Selecting a crystal by surface energy from a set of films with (001) faces that contain copper

Consider 11 films with (001) faces that contain copper. Using MEAM in LAMMPS, we calculate the surface energy candidate by candidate until one reaches 1.37 J/m² within 0.01 J/m².

Earlier calculations give the mean nearest-neighbour distance of each candidate, as listed in the table below.

```
candidate	crystal structure	film	mean nearest-neighbour distance (Å)
NiCu2(001)	I4/mmm	10.6 Å	2.507
CoCu2(001)	I4/mmm	11.0 Å	2.500
NiCu(001)	C2/m	15.4 Å	2.488
Cu(001)	fcc	8.9 Å	2.521
CoCu3(001)	Cmcm	3.5 Å	2.430
NiCu4(001)	C2/m	10.9 Å	2.496
Co2Cu(001)	C2/m	11.3 Å	2.468
Co3Cu2(001)	Immm	19.0 Å	2.472
Ni2Cu3(001)	C2/m	8.0 Å	2.452
Cu4Pt(001)	Immm	6.5 Å	2.501
NiCu6(001)	C2/m	15.0 Å	2.510
```

Earlier results for films with (001) faces that contain copper show that mean nearest-neighbour distance and surface energy mostly move in opposite directions, so that a larger mean nearest-neighbour distance tends to go with a smaller value of surface energy. We use this to guide the choice among the candidates.

1. We start with Co2Cu(001), for which the calculation gives 1.65 J/m².
2. The value lies above the target, so the next candidate should have a larger mean nearest-neighbour distance. We take Cu(001), with 2.521 Å, and obtain 1.37 J/m².

With this result the search ends, since the crystal matches the target of 1.37 J/m².